# Finding the share of Al replaced by In that gives ScAl3O6 (Cm) a target formation energy

The goal is the share of Al replaced by In that brings the formation energy of ScAl3O6 (Cm) to -2.3020 eV/atom, within 0.0500 eV/atom. We calculate with r2SCAN in VASP. A run is possible at 0, 33.3, 66.7 and 100 %, and at no setting in between or beyond.

We start at 33.3 % and obtain -2.9776 eV/atom. That is too low, and one run does not show which way to go, so a second run follows at 100 %. It gives -2.2891 eV/atom. This lies within the tolerance, so the search stops.